**Setting the volume per atom of Nb3W3C5 (Cm) by varying the share of Nb replaced by Ta**

For Nb3W3C5 (Cm), we look for the share of Nb replaced by Ta that brings the volume per atom to 11.35 Å³, within 0.01 Å³. The runs are done with PET-MAD-S 1.6 in UPET. Runs can only be done at 0, 33.3, 66.7 and 100 %. Nothing in between is available.

A first run at 33.3 % gives a value of 11.38 Å³.

Too high so far, and one run alone gives no direction. At 100 %, the second run yields 11.30 Å³.

The linear estimate from the last two runs puts the target near 58 %. We run at 66.7 %, the closest setting, and obtain 11.33 Å³.

Between the neighbouring settings 33.3 % and 66.7 % the result passes 11.35 Å³, yet neither lands within the tolerance. 66.7 % is nearer, at 11.33 Å³. By straight-line interpolation, the target would be reached at about 53 %.